Crystals that contain hafnium screened for a given maximum zone-centre phonon frequency without LO shift

The question was which of 14 crystals that contain hafnium would give a maximum zone-centre phonon frequency without LO shift of 718.7 cm⁻¹, with a tolerance of 20.0 cm⁻¹. Candidates were calculated one after the other with MACE-MPA-0 in MACE.

We started from the mean nearest-neighbour distance of the candidates, which earlier calculations had already provided, as given below.

| candidate | structure | mean nearest-neighbour distance (Å) |
|---|---|---|
| Zr2Hf4P5C | Cm | 2.4832 |
| ZrHf3AsC3 | Pmmm | 2.3481 |
| HfTaSi2Ge2 | C2 | 2.6523 |
| ZrHfPb2O6 | R3m | 2.1330 |
| CaHfTa2O8 | P2 | 1.9804 |
| HfCdSi2O7 | C2 | 1.7327 |
| Hf4Al6CuAu | C2/m | 2.7210 |
| KHf2BiO6 | Amm2 | 2.1473 |
| CaLa2HfO6 | P2_1/c | 2.1731 |
| BaHf3O6 | P4/mmm | 2.2305 |
| ZrHfTiN3 | Imm2 | 2.2063 |
| SrCaHfNbO6 | I-4 | 2.1602 |
| HfAl8Co4 | I4/mmm | 2.5227 |
| HfTa3Cr2N6 | Pmm2 | 2.1428 |

For crystals that contain hafnium, earlier results had shown that the mean nearest-neighbour distance and the maximum zone-centre phonon frequency without LO shift mostly moved in opposite directions, with a larger mean nearest-neighbour distance giving a lower maximum zone-centre phonon frequency without LO shift. We relied on this when choosing.

The search began with KHf2BiO6. Its maximum zone-centre phonon frequency without LO shift was calculated as 750.8 cm⁻¹. With the result too high, we chose ZrHfTiN3, whose mean nearest-neighbour distance of 2.2063 Å was larger. Its calculation gave 520.4 cm⁻¹. That was too low, so a crystal with a smaller mean nearest-neighbour distance came next: SrCaHfNbO6, whose mean nearest-neighbour distance was 2.1602 Å. It gave 707.8 cm⁻¹. This was the crystal we had been looking for, and the search ended there.